**Matching a wanted density of states near the Fermi level among films that contain silicon**

I had 8 films that contain silicon and wanted one with a density of states near the Fermi level of 0.60 states/eV per atom, give or take 0.02 states/eV per atom. Using PBE in GPAW, I calculated the density of states near the Fermi level for one candidate after another.

The table below lists the mean nearest-neighbour distance for every candidate, taken from earlier calculations.

```
candidate	crystal structure	film	mean nearest-neighbour distance (Å)
BaSi(001)	Cmcm	8.3 Å	2.89
WSiC2(10-10)	P6_3mc	13.4 Å	1.91
TiVSi4(010)	P2_1/m	5.3 Å	2.46
NiPdSiGe(100)	Pmn2_1	3.4 Å	2.27
Fe2Si(10-10)	P-3m1	6.8 Å	2.37
VWSi2Ge2(010)	Cmmm	8.0 Å	2.55
HfSi(100)	Pnma	3.5 Å	2.55
TaSi2(0001)	–	9 Å, Ta at the surface	2.60
```

Earlier results offer a useful hint for films that contain silicon. Those with a larger mean nearest-neighbour distance mostly also have a higher density of states near the Fermi level, so I chose with that in mind.

I began with WSiC2(10-10) and got 0.44 states/eV per atom.

The result is below the target, so I picked NiPdSiGe(100), whose mean nearest-neighbour distance is larger at 2.27 Å. It gives 0.48 states/eV per atom.

Falling short of the target, I turned to a crystal with a larger mean nearest-neighbour distance, TiVSi4(010) at 2.46 Å. It gives 0.59 states/eV per atom.

That meets the target of 0.60 states/eV per atom, so this crystal is the one.